Finding the biaxial strain in the (0001) plane at which Nb2AlC (P6_3/mmc) reaches a target in-plane stress

For Nb2AlC (P6_3/mmc), the biaxial strain in the (0001) plane is varied until the in-plane stress comes to -2.65 GPa, within 0.50 GPa. The calculations use PBE in Quantum ESPRESSO 7.5. Runs are possible at -1.5, -0.75, +0.75 and +1.5 % only.

The search begins at -1.5 %, which gives -4.97 GPa. Value too low. The correction follows from the fact that more stretching needs more tensile stress, so -0.75 % is run next and gives -2.42 GPa. This matches the target within tolerance. Two runs in total. By interpolation, the setting for exactly -2.65 GPa is about -0.818 %.